**Finding the pressure that gives LiMgAs (half-Heusler) a chosen band gap**

We want the pressure at which LiMgAs (half-Heusler) has a band gap of 1.15 eV, give or take 0.02 eV, and find it with PBEsol in GPAW 26.7.0. We can run calculations at 0, 5, 10 and 20 GPa and at no other settings.

The first run, at 0 GPa, gives 1.25 eV.

With the first run at the end of the available range and its result too high, the search can only move one way. Next is 5 GPa, which gives 1.16 eV.

The result lies within the tolerance, which ends the search after two runs.